Adjusting the band gap of W2Mo2Se7S (Pm) by biaxial strain in the (001) plane

Calculations with LDA in PySCF 2.15.1 are carried out at several settings of biaxial strain in the (001) plane in order to determine where the band gap of W2Mo2Se7S (Pm) reaches 0.36 eV, within 0.02 eV. The geometries were taken from an earlier relaxation carried out with r2SCAN+D3(BJ). Runs can be carried out at 0, +1.5, +3 and +4.5 % only.

The search begins at +1.5 %, where the result is 0.81 eV.
Being above the target, this result calls for a second run to show the direction of change. At +4.5 %, the value is 0.36 eV.
This is sufficiently close to 0.36 eV, and the search concludes at this point.